Question: which of 11 crystals of space group R-3m has a maximum zone-centre phonon frequency without LO shift of 84.74 cm⁻¹, within 10.00 cm⁻¹? The maximum zone-centre phonon frequency without LO shift is calculated with PET-OMat-S in UPET 0.3.1, one candidate at a time.

For each candidate, the volume per atom from earlier calculations is as follows.

```
candidate   volume per atom (Å³)
LaSm                        35.4
Li2Cr3SeO8                  10.8
Co3Pd2Si10                  14.1
CoPdSe2                     18.6
Co3Pt2Si10                  14.2
TiNbAl2Co4                  12.8
AlCoNi2                     11.6
Co4NiSi10                   12.9
SiC5N8                       6.9
CdFe2Co4Si                  12.1
Co3Ni2Si10                  12.9
```

In earlier results for crystals of space group R-3m, volume per atom and maximum zone-centre phonon frequency without LO shift mostly move in opposite directions, with a larger volume per atom corresponding to a lower maximum zone-centre phonon frequency without LO shift. Candidates are chosen accordingly.

First, AlCoNi2 is calculated, giving 351.24 cm⁻¹.

Above target, so the next choice is Co3Pt2Si10, with a larger volume per atom of 14.2 Å³. It yields 389.34 cm⁻¹.

The rule fails for Co3Pt2Si10, whose result is further from the target. The volume per atom is not all that counts. Since the result exceeds the target, the search turns to CoPdSe2, whose volume per atom is larger, at 18.6 Å³. Its result is 269.00 cm⁻¹.

Too high. Moving to a larger volume per atom, LaSm (35.4 Å³) is calculated next and gives 78.92 cm⁻¹.

This crystal satisfies the tolerance for the target value 84.74 cm⁻¹, which ends the search after four runs.